A search among crystals of space group C2/m for a given minimum direct gap

Which of 10 crystals of space group C2/m has a minimum direct gap of 1.06 eV, within 0.10 eV? To find out, we calculate the minimum direct gap of one candidate after another with LDA in FLEUR MaX-R8.1. These calculations start from structures that had previously been relaxed with PBE+D3(BJ).

The following table lists the candidates together with their known mean atomic mass.

| candidate | mean atomic mass (u) |
|---|---|
| CaCdI4 | 110.0 |
| ScAuI4 | 124.9 |
| ScAuCl4 | 64.0 |
| AsPSe3 | 68.6 |
| GaCuCl4 | 45.8 |
| Nb2O5 | 38.0 |
| LiGaCl4 | 36.4 |
| ScAuBr4 | 93.6 |
| InS | 73.4 |
| AlCl3 | 33.3 |

The choice of candidates is guided by earlier results for crystals of space group C2/m, in which a higher mean atomic mass mostly came with a smaller minimum direct gap.

1. The search begins with LiGaCl4. Its calculated minimum direct gap is 3.00 eV.
2. Since the value is too high, the next candidate is AsPSe3, with a higher mean atomic mass of 68.6 u. Its result is 0.31 eV.
3. Following a straight line through the last two results, the target should lie near a mean atomic mass of 59.6 u. The closest remaining candidate, ScAuCl4 at 64.0 u, gives 1.04 eV.

This is the crystal that was looked for, so the search ends here.